This search goes through 10 films with (11-20) faces to find an electron affinity of 1.22 eV, within 0.08 eV. We calculate the electron affinity with HSE06@PBE in GPAW for one crystal at a time. We use crystal structures that LDA relaxed beforehand. Earlier calculations give the band gap of each candidate, as the following table lists.

| candidate | crystal structure | film | band gap (eV) |
|---|---|---|---|
| Ba2PCl(11-20) | R-3m | 6.8 Å | 1.23 |
| Zn2TeSe(11-20) | P3m1 | 6.1 Å | 2.93 |
| MgZnO2(11-20) | R-3m | 4.5 Å | 1.98 |
| LiGaO2(11-20) | R-3m | 7.2 Å | 4.23 |
| Li3Sb(11-20) | P6_3/mmc | 11.4 Å | 1.17 |
| NaCNO(11-20) | R3m | 5.2 Å | 5.71 |
| Pb3TeSeS(11-20) | P3m1 | 4.3 Å | 1.98 |
| YAlO3(11-20) | P3m1 | 9.9 Å | 4.39 |
| BN(11-20) | wurtzite | 7.7 Å | 5.44 |
| MgCdS2(11-20) | P3m1 | 8.1 Å | 3.60 |

Earlier results for films with (11-20) faces guide the search. In these crystals, the electron affinity is mostly smaller when the band gap is larger.

Starting with Li3Sb(11-20), we find an electron affinity of 3.35 eV. This is too high, so the next candidate has a larger band gap: BN(11-20), with 5.44 eV. It gives 2.02 eV. Too high, so we pick a crystal with a larger band gap, namely NaCNO(11-20) at 5.71 eV. It yields 1.21 eV. That matches the target of 1.22 eV, and the search stops after three runs.